I looked for the share of Mg replaced by Zn at which MgO (rock salt) has a density of 6.636 g/cm³, allowing 0.200 g/cm³ either way, using PBE in GPAW. Only the settings 0, 25, 50, 75 and 100 % can be run, and no values in between.

A first run at 0 % gave a value of 3.479 g/cm³. 50 % was tried next, because the first run, made at the end of the range of settings, gave a value that was too low and left candidates on one side only. It gave 5.108 g/cm³.

The last two runs, joined by a straight line, suggest about 97 %. At 100 %, the nearest setting available, the result was 6.676 g/cm³. As this is within the tolerance, no further runs were needed. The search took three runs in total.